This run series determines the share of Se replaced by S at which the ionisation energy of ZrHfSe4 (single layer) reaches 6.108 eV, within 0.050 eV. Each run is an HSE06@PBE calculation in GPAW 26.7.0. PBEsol was used for an earlier relaxation of the crystal structures. The available settings are limited to 0, 37.5, 62.5, 75 and 100 %.

A first calculation is made at 0 %. It returns 5.908 eV.

With 37.5 %, the second run gives 6.138 eV. It is chosen because the first run, made at the end of the range, gave a value that is too low. Only one side of the range was left to search.

This value lies within the tolerance. The search is complete after two runs.